Finding the thickness of a film with (11-20) faces that gives ZnS (P6_3mc) a set minimum direct gap

We sought the thickness of a film with (11-20) faces at which the minimum direct gap of ZnS (P6_3mc) reached 3.237 eV to within 0.002 eV, using r2SCAN calculations in the unnamed plane-wave code. Before these calculations, the crystal structures were relaxed with PBEsol. The search was limited to the settings for which runs were possible, namely 3.8, 5.7, 7.6 and 9.5 Å.

We started at 9.5 Å, which gave 3.158 eV. Because the first run, at an extreme setting, already gave a value that was too low, the search could only move in one direction. 5.7 Å came next and gave 3.238 eV. It was within the tolerance, so the search stopped there.